Which of these 12 crystals that contain titanium has a formation energy of −2.9862 eV/atom, within 0.1000 eV/atom? We find out by calculating one candidate after another with r2SCAN in VASP 6.6.1. Earlier calculations give the mean nearest-neighbour distance for each candidate, as follows.

```
candidate           structure  mean nearest-neighbour distance (Å)
HfTi2Pb3S9               Cmmm                                 2.49
HfTiSi2O8                Immm                                 1.83
Lu2TiNbO7                  Cm                                 1.95
TiNbO4                     Cm                                 1.91
SrTiO3       cubic perovskite                                 2.12
ZrTi3N4                  Cmmm                                 2.14
Ti2NbCN2                 Amm2                                 2.14
Ti2Mo2CN                I-4m2                                 2.02
TiAl3N4                 Pm-3m                                 2.05
SrTiTe3              P6_3/mmc                                 2.97
Hf2Ti5IrSi8                Pm                                 2.50
TiFeO3                    R-3                                 1.94
```

Earlier results for crystals that contain titanium show that those with a larger mean nearest-neighbour distance mostly have a higher formation energy. That guides the choice here.

First candidate: Ti2Mo2CN. Its formation energy comes out at −0.6615 eV/atom. Above target. Next is HfTiSi2O8, with a smaller mean nearest-neighbour distance of 1.83 Å. Result: −3.1432 eV/atom. Join the last two results with a straight line and the target falls at a mean nearest-neighbour distance near 1.84 Å. We take TiNbO4, with 1.91 Å, and get −3.0489 eV/atom. This crystal meets the condition, and the search ends here.